Which pressure brings the lattice parameter c of Th5Sb3 (P6_3/mcm) to 6.240 Å within 0.009 Å? PBEsol runs in the unnamed code decide it. Choice of setting is restricted to 0, 2, 4 and 8 GPa.

Run 1, at 0 GPa, gives 6.345 Å. Pressure usually shortens the lattice parameters. With the value too high, this points to 2 GPa, which gives 6.292 Å. A straight line through the last two runs reaches the target near 4.0 GPa. The nearest available setting is 4 GPa, which gives 6.244 Å. This is within tolerance, and the search ends after three runs.

The runs described above are listed below in the order they were made.

| pressure (GPa) | c (Å) |
|---|---|
| 0 | 6.345 |
| 2 | 6.292 |
| 4 | 6.244 |